The question in this section is which of 9 crystals that contain arsenic has a bulk modulus of 68.30 GPa, to within 1.00 GPa. The bulk modulus was calculated one candidate at a time with PET-OMat-S+D3(BJ) in UPET. The table below lists the mean nearest-neighbour distance of each candidate, taken from earlier calculations.

```
candidate           mean nearest-neighbour distance (Å)
Ga2In2Sb3As (Cm)                                  2.609
In2BAs2P (I-4m2)                                  2.362
Ga2CdGeAs4 (I-42m)                                2.476
SbAsTe2S (R3m)                                    2.836
Ga2SbAs (P3m1)                                    2.529
As2Te2Se (R3m)                                    2.784
In4BSb3As2 (Cm)                                   2.490
Ga3AlAs4 (P-43m)                                  2.456
In2AsP (R3m)                                      2.577
```

Previous results indicate that, for crystals that contain arsenic, those with a larger mean nearest-neighbour distance tend to have a lower bulk modulus. I used this to select the candidates. The search started with In2BAs2P, giving a bulk modulus of 72.61 GPa. Since the result is too high, I moved to Ga2CdGeAs4, whose mean nearest-neighbour distance is larger at 2.476 Å, and this gives 60.79 GPa. The last two results give a linear estimate of about 2.404 Å for the mean nearest-neighbour distance. Among those left, Ga3AlAs4 comes nearest at 2.456 Å, and its result is 67.95 GPa. Since this is within the tolerance, the search ended here with the crystal that was being looked for, having needed three runs.